The goal is a crystal with a formation energy of −1.2108 eV/atom, within 0.0700 eV/atom, from a pool of 11 crystals that contain hafnium. Calculations with PBE, run in Quantum ESPRESSO, check the candidates one by one.

The following table lists the mean nearest-neighbour distance of the candidates, known from earlier calculations.

| candidate | mean nearest-neighbour distance (Å) |
|---|---|
| ZrHfTi2O8 (P2) | 1.96 |
| Sr2HfRuO6 (C2/m) | 2.12 |
| Hf2TiCN2 (P3m1) | 2.22 |
| Hf2SiN4 (Cc) | 1.88 |
| Zr2HfAl (Heusler) | 3.00 |
| HfS2O6 (Pa-3) | 1.61 |
| Hf2Ti2CN (Pm) | 2.16 |
| Hf2N (rutile) | 2.23 |
| Zr5HfTi4Si6 (Amm2) | 2.70 |
| HfTa2N3 (P-3m1) | 2.22 |
| Hf3Ti4N7 (R-3m) | 2.18 |

Among crystals that contain hafnium, a larger mean nearest-neighbour distance has mostly gone with a higher formation energy in earlier results, and the search uses this to pick candidates.

We begin with Hf3Ti4N7. Its formation energy comes out as −1.7004 eV/atom.

Since the result is too low, the search turns to Hf2N, whose mean nearest-neighbour distance is larger at 2.23 Å. Its result is −1.2325 eV/atom.

This is the crystal the search was looking for, found after two runs.